For YAl2N3 (Cmc2_1), the share of Al replaced by Ga is varied until the formation energy is within 0.03 eV/atom of -1.21 eV/atom. The runs use PBEsol in SIESTA. Results can be obtained for 0, 25, 50, 75 and 100 %, and for no setting in between or beyond.

The search begins at 0 %, which gives -1.69 eV/atom.

Starting from an extreme setting gave a value that is too low. That leaves settings on one side only, and the next run, with 50 %, gives -1.38 eV/atom.

The linear estimate from the last two runs is about 77 %. The closest setting that can be run is 75 %, and it gives -1.23 eV/atom.

This run is within the tolerance. No further settings are tried.